### Finding the biaxial strain in the (11-20) plane at which InAs (wurtzite) reaches a wanted volume per atom

For InAs (wurtzite), we ask which biaxial strain in the (11-20) plane gives a volume per atom of 27.560 Å³, with a tolerance of 0.080 Å³, and answer it with LDA runs in GPAW. Runs can be performed at -2.4, -1.2, 0, +1.2 and +2.4 %, but not at any intermediate setting.

We start at 0 %, which gives 27.195 Å³. The result so far is too low. Since stretching a crystal usually gives it more volume, we move to +1.2 %, which gives 27.592 Å³.

The result falls within the tolerance, and no further runs are needed. An interpolation between runs places exactly 27.560 Å³ near +1.10 %.